The aim is to identify which of 10 crystals that contain mercury has a formation energy of -0.9270 eV/atom, within 0.0300 eV/atom. The formation energy is calculated for one candidate at a time with r2SCAN in VASP.

The mean nearest-neighbour distance of each candidate is known from earlier calculations and is listed below.

| candidate | mean nearest-neighbour distance (Å) |
|---|---|
| Ga3InHg2Se8 (C2) | 2.47 |
| Cu2HgSnTe4 (Ama2) | 2.64 |
| NaHg (Cmcm) | 3.08 |
| Zn3HgSe4 (P3m1) | 2.48 |
| ZnCdHgTe3 (Imm2) | 2.75 |
| CuAgHgSnSe4 (I-4) | 2.50 |
| Na2HgSiO4 (C222_1) | 1.87 |
| ZnHgO2 (Cmmm) | 2.04 |
| HgSnH2O4 (Pmc2_1) | 1.44 |
| CdHg2Te3 (P3m1) | 2.84 |

The choice of candidates is guided by earlier results for crystals that contain mercury, in which a larger mean nearest-neighbour distance mostly goes with a higher formation energy. The search begins with CuAgHgSnSe4, giving -0.3132 eV/atom. As the last result is too high, Na2HgSiO4, with a smaller mean nearest-neighbour distance (1.87 Å), was calculated next and gave -1.9890 eV/atom. As the last result is too low, Zn3HgSe4, with a larger mean nearest-neighbour distance (2.48 Å), was calculated next and gave -0.6658 eV/atom. A straight line through the last two results put the target at a mean nearest-neighbour distance of about 2.36 Å. Of the remaining candidates, Ga3InHg2Se8 came nearest (2.47 Å) and gave -0.5941 eV/atom. The result for Ga3InHg2Se8 moved away from the target, contrary to the rule of thumb, so the mean nearest-neighbour distance is evidently not the only factor. The search continues. Since the value was above the target, ZnHgO2 was tried next, with a smaller mean nearest-neighbour distance of 2.04 Å. The result was -0.9094 eV/atom. The result lies within the tolerance, and the crystal is taken as the one that was looked for.